Among 10 films with (11-20) faces, one is sought whose surface energy equals 0.295 J/m² within 0.070 J/m². Each candidate is calculated in turn with PET-OMAD-S in UPET 0.3.1.

For each candidate, the mean nearest-neighbour distance has already been calculated. These values are given in the table that follows.

| candidate | crystal structure | film | mean nearest-neighbour distance (Å) |
|---|---|---|---|
| MgO(11-20) | P6_3/mmc | 3.5 Å | 1.97 |
| AlInP2(11-20) | R3m | 4.0 Å | 2.35 |
| AlGaO3(11-20) | R-3 | 4.9 Å | 1.84 |
| Zn3Hg2SeS4(11-20) | R3m | 7.9 Å | 2.33 |
| SnPb4Se5(11-20) | R-3m | 8.7 Å | 2.83 |
| Mg2BrCl3(11-20) | P-6m2 | 10.8 Å | 2.43 |
| CdGeN2(11-20) | P3m1 | 4.9 Å | 1.89 |
| LiCoO2(11-20) | P6_3mc | 5.7 Å | 1.84 |
| CdGeO3(11-20) | R-3c | 7.9 Å | 1.93 |
| AlB2(11-20) | P6/mmm | 12.0 Å | 1.92 |

The choice is guided by earlier results for films with (11-20) faces, in which a larger mean nearest-neighbour distance was mostly accompanied by a lower surface energy.

The search begins with AlB2(11-20), and the calculation gives 2.120 J/m². The value exceeds the target. The next choice is SnPb4Se5(11-20), which has a larger mean nearest-neighbour distance of 2.83 Å, and the calculation gives 0.324 J/m². That result is within the tolerance, so this is the crystal that was sought.